Which of the crystals of the Cu3Au type has the wanted heat capacity at 300 K

We look among 12 crystals of the Cu3Au type for one whose heat capacity at 300 K is 24.6 J/(K·mol of atoms), to within 0.1 J/(K·mol of atoms). Each candidate is calculated separately with PBEsol in VASP 6.6.1.

Here is the volume per atom of each candidate, known from earlier calculations:

```
candidate  volume per atom (Å³)
CuPd3                    13.812
Cu3Au                    12.828
LuTl3                    25.033
CaAg3                    19.777
IrRu3                    13.527
AuPd3                    15.118
HfIr3                    15.069
HfZn3                    15.688
AuPt3                    15.469
InPd3                    15.648
AgPd3                    14.983
PdIr3                    14.172
```

Among crystals of the Cu3Au type, a larger volume per atom has mostly gone with a higher heat capacity at 300 K in earlier results, so the search uses that. The first crystal calculated is HfIr3. Result: 24.8 J/(K·mol of atoms). Too high. So next a crystal with a smaller volume per atom: CuPd3, whose volume per atom is 13.812 Å³. It gives 24.9 J/(K·mol of atoms). That is further off, although the volume per atom of CuPd3 pointed the other way. So the volume per atom is only a guide. The search continues. Since that is too high, we pick a crystal with a smaller volume per atom, namely Cu3Au at 12.828 Å³. It gives 24.6 J/(K·mol of atoms). This is the crystal that was sought, with a value matching 24.6 J/(K·mol of atoms).